Using VASP with PBE, we search for the biaxial strain in the (100) plane at which the in-plane stress of Al8GaInAs10 (Cm) comes to -2.85 GPa within 0.30 GPa. Runs are only possible at the following settings: -2, -1, +1 and +2 %.

Our first run is at -1 % and gives -1.37 GPa.

It is well established that more stretching needs more tensile stress. With the current value too high, the sensible next choice is -2 %, and it yields -2.81 GPa. With the result inside the tolerance around the target of -2.85 GPa, the search is complete.